## Dependence of the band gap of LiH2ClO (Cmcm) on the share of Li replaced by Na

A search was made for the share of Li replaced by Na at which the band gap of LiH2ClO (Cmcm) equals 4.620 eV to within 0.020 eV, using LDA as implemented in GPAW 26.7.0. All calculations start from geometries that had been relaxed with PBE. Calculations are available only at 0, 25, 50, 75 and 100 %, so the search is confined to these settings.

The value obtained at 50 %, the starting point, is 4.761 eV. The value is too high, but the direction of the required change is not yet known. A calculation at 75 % gives 4.684 eV. From the last two runs, a linear estimate puts the target at roughly 96 %. The closest setting that can be used is 100 %, where the value is 4.611 eV. This lies within the tolerance, and the search ended there.